### Finding the biaxial strain in the (110) plane that gives AlAs (zinc blende) a target maximum zone-centre phonon frequency without LO shift

The aim was a maximum zone-centre phonon frequency without LO shift of 344.09 cm⁻¹ for AlAs (zinc blende), to within 0.70 cm⁻¹, by adjusting the biaxial strain in the (110) plane. The calculations used PBE in SIESTA. No settings other than -0.75, 0, +0.75 and +1.5 % can be used for the runs.

At 0 %, the calculation gives 350.78 cm⁻¹.

Because the result is too high and the trend is not yet known, I ran a second calculation at +1.5 %. The result was 343.84 cm⁻¹.

That is close enough to the target of 344.09 cm⁻¹, and the search concludes after two runs.

By interpolating the calculated results, the setting for exactly 344.09 cm⁻¹ comes out at approximately +1.446 %.